This section searches for the biaxial strain in the (11-20) plane that brings the mean nearest-neighbour distance of W3Mo (R-3m) to 2.739 Å, within 0.001 Å. All runs use PBE in VASP 6.6.1. Only the settings 0, +1.2, +2.4 and +3.6 % are open to us for calculations.

At 0 %, our first run yields 2.752 Å. I start at one end of the range, and the result is too high. This leaves settings on one side only. With +2.4 %, the value becomes 2.739 Å. The search stops here, with two runs in total, because this value matches 2.739 Å closely enough.